**Screening of strontium vacancies for a target defect formation energy**

The search concerned 12 strontium vacancies. A defect formation energy of 2.4 eV, with a tolerance of 0.2 eV, was to be found, and the candidates were calculated one at a time at the MACE-MPA-0 level with MACE 0.3.16.

For each candidate, the outward shift of the neighbours was determined in earlier calculations. These values are listed in the following table.

\begin{tabular}{lrrr}
\hline
candidate & crystal structure & defect & mean outward shift of neighbours (Å) \\
\hline
Ba2Sr7 & P-3m1 & Sr vacancy (next to 3 Ba and 5 Sr), cell of 35 atoms & -0.15 \\
SrMg2Sb2 & P-3m1 & Sr vacancy, cell of 29 atoms & -0.03 \\
SrGeO3 & cubic perovskite & Sr vacancy, cell of 39 atoms & 0.10 \\
Sr2LiGe3 & Pnnm & Sr vacancy (11-fold site), cell of 47 atoms & -0.06 \\
SrTa2O6 & P4/mmm & Sr vacancy, cell of 35 atoms & 0.07 \\
SrSiO3 & cubic perovskite & Sr vacancy, cell of 39 atoms & 0.02 \\
Sr2SbCl & P3m1 & Sr vacancy (6-fold site), cell of 35 atoms & 0.48 \\
SrAg2Si2 & I4/mmm & Sr vacancy, cell of 24 atoms & -0.03 \\
Sr2ZrRuO6 & I4/m & Sr vacancy, cell of 29 atoms & 0.06 \\
Sr2ZrTiO6 & I4/m & Sr vacancy, cell of 29 atoms & 0.07 \\
Sr2HfSnO6 & I4/m & Sr vacancy, cell of 29 atoms & 0.13 \\
Sr2HfRuO6 & I4/m & Sr vacancy, cell of 29 atoms & 0.06 \\
\hline
\end{tabular}

The selection is guided by earlier results for strontium vacancies, in which a larger outward shift of the neighbours mostly went with a higher defect formation energy. The search was started with the Sr vacancy in SrGeO3. Its defect formation energy was found to be 8.2 eV. Since the last result was too high, a candidate with a smaller outward shift of the neighbours was taken. For the Sr vacancy in Ba2Sr7 (-0.15 Å), 0.7 eV was obtained. A linear estimate from the last two results indicated an outward shift of the neighbours of about -0.09 Å. The nearest remaining candidate, the Sr vacancy in Sr2LiGe3 (-0.06 Å), yielded 2.3 eV. This crystal meets the tolerance and is recorded as the result of the search, which required three runs.